### Finding the strain along [0001] under uniaxial stress at which SrCa2P2O8 (R-3m) reaches a chosen band gap

The question here is at which strain along [0001] under uniaxial stress the band gap of SrCa2P2O8 (R-3m) reaches 5.289 eV, within 0.006 eV. Calculations with PBEsol+D3(BJ) in SIESTA answer it. One thing to be aware of is that the setting cannot be varied freely. Runs are possible at 0, +1.2, +2.4 and +3.6 % and at no other values.

At +2.4 %, the starting point, the result is 5.331 eV.
That is too high, and one run alone does not tell which way to go, so the second run is at +3.6 %. It gives 5.292 eV.
Since this is within the tolerance, the search is finished, with two runs in total.